For MgO (rock salt), we search for the pressure at which the density equals 3.662 g/cm³ within 0.020 g/cm³. All runs use PET-OMAD-S+D3(BJ) in UPET. Runs are possible at 0, 5, 10 and 20 GPa, and at no other setting.

A first run at 5 GPa returns 3.771 g/cm³.

The current result is too high. We use the fact that pressure raises the density and choose 0 GPa as the next setting. This run gives 3.662 g/cm³. The result meets the target 3.662 g/cm³ within the tolerance, and we stop here after two runs.